This report covers a search among 15 crystals that contain gallium for a formation energy of −1.76 eV/atom within 0.08 eV/atom. Each candidate is calculated separately with PBE in VASP. The volume per atom of each candidate is known from earlier calculations and is listed below.

| candidate | structure | volume per atom (Å³) |
|---|---|---|
| Ta10Ga7Ni | P-31m | 16.4 |
| LaGa2BO6 | R32 | 11.2 |
| Ho3Ga3Co | Pnma | 20.8 |
| GaInAsP | P1 | 25.0 |
| Ga2TeS2 | I4/mmm | 20.2 |
| Zr4Al3Ga | Pmmm | 19.2 |
| GaP | R-3m | 21.0 |
| Sc3GaN4 | Pmmm | 11.2 |
| MgAlGaO4 | R3m | 10.6 |
| Ga3Pt5 | Cmmm | 15.3 |
| Ga7Sb2As5 | R3m | 25.6 |
| Cr3Al6Ga3Si | P6_3/mmc | 14.8 |
| AlGa3SbAs2P | Pm | 24.5 |
| Ga2Ge2O7 | C2/c | 12.6 |
| AlGa3O6 | Cm | 10.6 |

The choice of candidates follows a trend seen earlier for crystals that contain gallium. Where the volume per atom is larger, the formation energy is mostly higher as well.

The first candidate is MgAlGaO4. Its formation energy comes out as −2.38 eV/atom.

Below target. The next candidate, Cr3Al6Ga3Si, has a larger volume per atom of 14.8 Å³ and returns −0.15 eV/atom.

Since the result is above target, LaGa2BO6 is chosen for its smaller volume per atom of 11.2 Å³. It gives −2.02 eV/atom.

This is too low, so a crystal with a larger volume per atom is next: Ga2Ge2O7, with 12.6 Å³. It gives −1.71 eV/atom.

That matches the target of −1.76 eV/atom, so this crystal is the one sought. The search is complete after four runs.